At what share of S replaced by Cl does the distance to the site's neighbours of ZnCu2GeS4 (I-42m) come to 2.537 Å, within 0.001 Å? To find out, we ran r2SCAN calculations in the unnamed code at several settings. The settings open to us are 0, 3.12, 5 and 12.5 %, and no runs are possible in between.

The search begins at 5 %, where the value is 2.533 Å.

This is too low, and a single run does not tell us which way to go, so a second run is made at 3.12 %. It gives 2.529 Å.

That moved away from the target, so we turn around and try 12.5 %, which yields 2.539 Å.

The target of 2.537 Å lies between the results for 5 % and 12.5 %, two neighbouring settings, and neither is close enough to count. The search therefore ends with 12.5 % as the closest setting, at 2.539 Å. Linear interpolation between the two results suggests the target would be reached at about 10.0 %.